# Identification of a crystal with a specified formation energy among crystals that contain cadmium

The task was to find which of 14 crystals that contain cadmium has a formation energy of −0.85 eV/atom, within 0.05 eV/atom. The formation energy was calculated for one candidate at a time with PBE in VASP. The mean nearest-neighbour distance of each candidate was already known from earlier calculations and is listed below.

```
candidate,structure,mean nearest-neighbour distance (Å)
CdAu2Pt2Ge,P-6m2,2.721
Cd8Te3Se2S3,Pm,2.659
ScCd3Ag4,Im-3m,2.952
EuCd2Sb2,P-3m1,2.998
CdSn2S3,P-3m1,2.850
Zn2CdHg2Te5,Imm2,2.748
Cd4Se3S,Pmmm,2.816
Zn3CdTe2S2,P4/mmm,2.683
Cd3CoAgAu3,P4mm,2.877
CdPbAs2,P-4m2,2.700
ZnCdO2,Pmc2_1,2.057
Zn2CdO3,I-4m2,2.047
CdSn4Te4S,R3m,3.077
CdPb3Se4,R-3m,3.025
```

Previous results for crystals that contain cadmium had shown that a larger mean nearest-neighbour distance was mostly accompanied by a higher formation energy, and the next pick was based on this.

Zn3CdTe2S2 was calculated first. Its formation energy came out at −0.20 eV/atom.

Too high. The next candidate, ZnCdO2, had a smaller mean nearest-neighbour distance (2.057 Å) and gave −1.21 eV/atom.

With the result too low, the search moved to a larger mean nearest-neighbour distance: Cd8Te3Se2S3 (2.659 Å), which gave −0.54 eV/atom.

The search was closed after three runs with no crystal found. The guiding rule and the results placed the required mean nearest-neighbour distance between 2.057 Å and 2.659 Å. No remaining candidate had a mean nearest-neighbour distance in that interval. The nearest value recorded was −0.54 eV/atom, for Cd8Te3Se2S3.